Finding the biaxial strain in the (0001) plane that gives Si5Ge2Sn (P3m1) a chosen density

This search looks for the biaxial strain in the (0001) plane at which the density of Si5Ge2Sn (P3m1) equals 3.64 g/cm³, to within 0.01 g/cm³. All runs are done with rev-vdW-DF2 in CP2K. A run can be set up at -1.6, -0.8, 0, +0.8 and +1.6 %, but not at any other setting.

The first run, at 0 %, gives 3.68 g/cm³. So far the result is too high. It is known that stretching a crystal usually lowers its density. This points to +0.8 % as the next setting, which gives 3.64 g/cm³. This result is close enough to the target, so no further run is needed.